# The volume per atom of AlN (wurtzite) as a function of strain along [11-20] under uniaxial stress

We ask at which strain along [11-20] under uniaxial stress the volume per atom of AlN (wurtzite) reaches 10.611 Å³, within 0.008 Å³, and answer with PBEsol calculations in CP2K 2026.2. Runs are available at -1.5, -0.75, 0, +0.75 and +1.5 % and at no other setting.

Our first run uses 0 % and returns 10.575 Å³. The value so far is too low. Since stretching a crystal usually gives it more volume, the search moves to +0.75 %, which gives 10.614 Å³. This meets the target: at +0.75 %, the value is 10.614 Å³, after two runs in total.